**How to find the share of Hf replaced by Ti that gives Hf2CN (R-3m) a wanted lattice parameter a**

Our question is simple to state: what share of Hf replaced by Ti brings the lattice parameter a of Hf2CN (R-3m) to 3.226 Å, to within 0.002 Å? Calculations with PET-OMat-S in UPET will tell us. Runs are available at 0, 7.14, 12.5 and 25 % and at no other settings.

We start at 7.14 % and get 3.237 Å.

We are above the target, so we need a second point to see the trend. At 12.5 % we get 3.227 Å. This lies within the tolerance, so we are done.